# Searching crystals that contain bismuth for a specified mean nearest-neighbour distance

Which of 16 crystals that contain bismuth has a mean nearest-neighbour distance of 2.160 Å, within 0.030 Å, is determined by calculating the mean nearest-neighbour distance of one candidate at a time with MACE-MPA-0 in MACE.

For each candidate, the mean atomic mass is known in advance. The values are as follows.

```
candidate,structure,mean atomic mass (u)
Al2Ga3Bi2P3,R3m,77.40
Ba4BiSb2AsO12,I4/mmm,63.44
Sr2HgBi2,Ibam,158.76
NaTi2BiO6,C2/m,42.37
NaSn2BiO6,R3,56.54
Ni3AgBi,P-6m2,98.59
Si2Bi2O,I4/mmm,98.03
AlBiN2,P4/mmm,65.99
Gd4BiSbO4,P4/mmm,102.37
Zr4Bi4C,I4/mmm,134.76
AlFe2BiO6,R3,44.36
RbLi6BiO6,R-3m,30.86
LuAl2BiO6,R3,53.39
LaAl2BiO6,Imm2,49.78
NaSn2BiO6,C2/m,56.54
KTi2BiSe6,P4/mmm,81.76
```

Earlier results for crystals that contain bismuth show that those with a higher mean atomic mass mostly have a larger mean nearest-neighbour distance. This guides the choice of candidates. The first candidate is Ba4BiSb2AsO12, with a calculated mean nearest-neighbour distance of 2.225 Å. With the value too high, the next choice is NaSn2BiO6 (R3), whose mean atomic mass of 56.54 u is lower. The calculation gives 2.133 Å. The value is within the tolerance of the target, so this is the crystal that was looked for, and two runs were needed.